Using GPAW with WC, we calculate the ionisation energy of 11 films that contain phosphorus one at a time, until one reaches 5.04 eV within 0.04 eV. Before these calculations, the structures were relaxed with a different method, PBEsol.

Before starting, it helps to recall the band gap of the candidates, known from earlier calculations:

```
candidate        crystal structure                     film  band gap (eV)
GaIn2As2P(010)                  Cm                    6.2 Å            0.4
B3AsP2(110)                      –  10 Å, As at the surface            0.4
Na3PS3O(001)                     –   14 Å, O at the surface            2.4
InP(110)               zinc blende                   14.5 Å            1.0
Al2GaIn2P5(010)                 Cm                    4.0 Å            2.0
GaPO4(100)                     I-4                    9.9 Å            3.3
Ga2InP3(010)                  Imm2                   11.8 Å            0.8
Na3PSeS3(001)                    –  14 Å, Se at the surface            2.1
AlGaPN(11-20)                 P3m1                    5.2 Å            1.3
Ga3SbAsP(010)                 Imm2                    8.1 Å            0.6
Ga3As2P(100)                Pmn2_1                    7.9 Å            1.0
```

Earlier results for films that contain phosphorus show that those with a larger band gap mostly have a higher ionisation energy. We use this to guide the choice of candidates. The first candidate is InP(110), and its ionisation energy comes out as 5.17 eV. We are above the target, and a crystal with a smaller band gap comes next: Ga2InP3(010), at 0.8 eV. Its result is 5.29 eV. For Ga2InP3(010), the value went the wrong way, contrary to the rule of thumb. The band gap evidently does not decide everything, and the search goes on. We are above the target, and a crystal with a smaller band gap comes next: GaIn2As2P(010), at 0.4 eV. Its result is 5.01 eV. This is close enough to the target, so we have found the crystal in question.